A search among crystals that contain zinc for a specified maximum zone-centre phonon frequency without LO shift

The aim is to find, among 9 crystals that contain zinc, a crystal whose maximum zone-centre phonon frequency without LO shift is 188 cm⁻¹ to within 20 cm⁻¹. Candidates are calculated one after another using SevenNet-l3i5+D3(BJ) in SevenNet.

Each candidate is listed below together with its known mean atomic mass.

```
candidate           mean atomic mass (u)
MgZn4CdO6 (Cm)                      41.2
Zn3CdHg2Se6 (Cm)                    98.6
Zn3CdHg2S6 (Cm)                     75.2
Zn3CdHg2Te6 (Cm)                   122.9
Zn2SiSnO6 (R3)                      37.4
ZnAl2SnO6 (P-3m1)                   33.4
Zn3CdHg2O6 (Cm)                     67.1
ZnO (rock salt)                     40.7
Zn5TeSe2S2 (I-4m2)                  67.7
```

Earlier results for crystals that contain zinc show that those with a higher mean atomic mass mostly have a lower maximum zone-centre phonon frequency without LO shift. This relation guides the choice of the next candidate.

Calculation begins with ZnAl2SnO6, which gives 878 cm⁻¹. The result is too high, so a crystal with a higher mean atomic mass is taken next: Zn3CdHg2Te6, with a mean atomic mass of 122.9 u. It gives 179 cm⁻¹. This is the crystal that was sought, and the search ends here.